Among 12 films with (11-20) faces, one with a density of states near the Fermi level of 0.72 states/eV per atom (tolerance 0.05 states/eV per atom) is sought. Each candidate is calculated separately, PBEsol in GPAW 26.7.0. Earlier calculations give the mean nearest-neighbour distance of each candidate:

\begin{tabular}{lrrr}
\hline
candidate & crystal structure & film & mean nearest-neighbour distance (Å) \\
\hline
LaY2(11-20) & P-6m2 & 5.4 Å & 3.4061 \\
RhRu(11-20) & WC type & 6.7 Å & 2.5689 \\
Cd2NF(11-20) & R-3m & 5.2 Å & 2.2365 \\
CaAlSi(11-20) & P-6m2 & 8.4 Å & 2.6687 \\
SiGeC(11-20) & P3m1 & 8.2 Å & 1.9667 \\
CoNiSi4(11-20) & R-3m & 5.7 Å & 2.2957 \\
NbS(11-20) & WC type & 4.9 Å & 2.4692 \\
Hf3Be2Sn5(11-20) & – & 8 Å, Be at the surface & 2.7984 \\
Si2GeC(11-20) & P6\_3mc & 5.1 Å & 1.9880 \\
Al4CuPt(11-20) & R-3m & 8.2 Å & 2.4719 \\
ZrTiC2(11-20) & R-3m & 8.0 Å & 2.1406 \\
Ti2CO(11-20) & R-3m & 9.0 Å & 2.0595 \\
\hline
\end{tabular}

The choice of candidates follows a trend seen earlier for films with (11-20) faces. Those with a larger mean nearest-neighbour distance mostly have a higher density of states near the Fermi level.

First candidate: ZrTiC2(11-20), density of states near the Fermi level 0.42 states/eV per atom. To bring the value up, CoNiSi4(11-20) is chosen for its larger mean nearest-neighbour distance (2.2957 Å). Result: 0.58 states/eV per atom. From the last two results on a straight line, the target lies at about 2.4314 Å in mean nearest-neighbour distance. The run on NbS(11-20) (2.4692 Å) gives 0.21 states/eV per atom. NbS(11-20) went the wrong way despite its mean nearest-neighbour distance, so the mean nearest-neighbour distance alone does not decide. Continuing. To bring the value up, CaAlSi(11-20) is chosen for its larger mean nearest-neighbour distance (2.6687 Å). Result: 0.55 states/eV per atom. Linear estimate: target near mean nearest-neighbour distance 2.7684 Å. Hf3Be2Sn5(11-20), at 2.7984 Å, is closest among those left and gives 0.72 states/eV per atom. This crystal is the one that was looked for, and the search ends.